At which biaxial strain in the (0001) plane does the volume per atom of GaPO4 (P3_121) come to 14.269 Å³? The tolerance is 0.040 Å³. Runs are done with CHGNet 0.3.0 in the chgnet package. The available settings are -2, -1, 0, +1 and +2 %. No others can be run.

At -1 %, the first calculation gives 13.666 Å³.

The result is too low. From physics, stretching a crystal usually gives it more volume. That points to 0 % as the next setting. 0 % gives 13.890 Å³.

The last two points on a straight line give about +1.7 % for the target. The run goes to +2 %, the nearest option, and gives 14.296 Å³.

The target was 14.269 Å³. This result is within the tolerance. No further runs are needed.